We look for a crystal with an electron affinity of 4.13 eV, give or take 0.04 eV, among 12 films that contain tellurium. The electron affinity is computed for one candidate after another, with HSE06 in VASP 6.6.1. Before these calculations, all structures were relaxed with PBE.

For each candidate, the band gap from earlier calculations is as follows.

```
candidate          crystal structure                     film  band gap (eV)
CdGe2Te3(11-20)                    –  13 Å, Cd at the surface          0.940
Zn3Te2S(100)                   I-4m2                    4.2 Å          2.752
Pb3TeSeS(11-20)                 P3m1                    4.4 Å          2.184
LiInTe2(11-20)                  P3m1                    9.2 Å          1.833
HgZnTe2(11-20)                  P3m1                    9.0 Å          1.876
GeSn2Te2Se(11-20)               P3m1                    4.3 Å          1.389
Hg2TeSe(11-20)                  P3m1                    6.9 Å          1.633
HfSiTe4(110)                  Cmc2_1                    7.6 Å          0.889
PbTe(001)                  rock salt                   13.1 Å          1.627
Ge2SnTe3(010)                     Cm                    6.5 Å          0.930
GeTe(11-20)                        –  13 Å, Ge at the surface          1.041
NaBiTeSe(11-20)                  R3m                    6.5 Å          1.189
```

Earlier results for films that contain tellurium show that those with a larger band gap mostly have a smaller electron affinity, which helps choose where to look next.

The search begins with CdGe2Te3(11-20). Its electron affinity is 4.08 eV. Too low a value calls for a smaller band gap. The candidate HfSiTe4(110), with 0.889 eV, is calculated next and gives 4.18 eV. Being too high, this points towards a larger band gap. The candidate Ge2SnTe3(010), with a band gap of 0.930 eV, gives 4.16 eV. That fits the target of 4.13 eV, so this crystal is the answer.